Strain along [110] under uniaxial stress as a means to set the mean nearest-neighbour distance of Cu3Au5 (I4/mmm)

This section finds the strain along [110] under uniaxial stress at which Cu3Au5 (I4/mmm) has a mean nearest-neighbour distance of 2.7274 Å, within 0.0009 Å. The runs use EAM in LAMMPS. The available runs are limited to -2.4, -1.6, -0.8 and 0 %.

The first setting is 0 %. It gives 2.7449 Å. The result so far is too high. Since stretching a crystal usually moves its atoms apart, the next setting is −0.8 %. It gives 2.7388 Å. By a linear estimate from the last two runs, the target lies at about −2.30 %. The next run is at −2.4 %, the closest setting. It gives 2.7272 Å. With this, the target is reached. Three runs were needed in total.